Setting the lattice parameter a of ZnSe (zinc blende) by share of Se replaced by O

This search uses PBEsol in VASP to find out at which share of Se replaced by O the lattice parameter a of ZnSe (zinc blende) comes to 5.3945 Å, within 0.0500 Å. For this, the options are 0, 25, 75 and 100 %, with nothing outside that list.

First up is 75 %, giving 4.8235 Å.

Since the result is below the target and one run cannot show the way, the next run is at 100 %. It comes out at 4.5592 Å.

Drawing a straight line through the last two results puts the target near 21 %. We run the nearest available setting, 25 %, and get 5.3674 Å.

Close enough to 5.3945 Å, so no further runs are needed.